Using PBE in VASP 6.6.1, we searched for the pressure at which the change in volume per atom of Ba2Sn3PbO9 (P4/mmm) came to -3.354 %, within 0.200 %. The only settings at which runs could be carried out were 2.5, 5, 7.5 and 10 GPa.

A first run was made at 2.5 GPa. It gave -1.726 %.

The value from the first run was too high, and that run had been made at one end of the range of settings. This left only settings on one side, and of these 7.5 GPa was run next, giving -4.725 %.

A linear estimate from the last two runs put the target at about 5.2 GPa. The closest setting available was 5 GPa, and the run there gave -3.292 %.

As this was close enough to -3.354 %, the search was finished.